Finding a crystal of the desired band gap among crystals that contain sulfur

We looked for a crystal with a band gap of 2.775 eV, within 0.100 eV, among 11 crystals that contain sulfur. Each candidate was calculated in turn with PW91 in Quantum ESPRESSO.

The values of the mean atomic mass, known in advance for each candidate, are collected below.

| candidate | structure | mean atomic mass (u) |
|---|---|---|
| Y3BePS4 | P-43m | 48 |
| ScTaS2 | P-6m2 | 73 |
| Cd2Pb2SeS3 | P3m1 | 102 |
| SnPbTeS | P4/mmm | 121 |
| Zn2SeS | P3m1 | 60 |
| PtS2 | Pa-3 | 86 |
| PbS | rock salt | 120 |
| MgS | rock salt | 28 |
| Mg2SeS | P3m1 | 40 |
| Cd2SeS | P3m1 | 84 |
| PtS | P4_2/mmc | 114 |

Among crystals that contain sulfur, a higher mean atomic mass had mostly gone with a smaller band gap in earlier results. The choice of candidates followed this trend. The search began with ScTaS2, which gave 0.000 eV. The value lay below the target. The next candidate therefore had a lower mean atomic mass: Mg2SeS, with 40 u, which gave 2.753 eV. It was thus the crystal that had been looked for, with a result matching the target of 2.775 eV.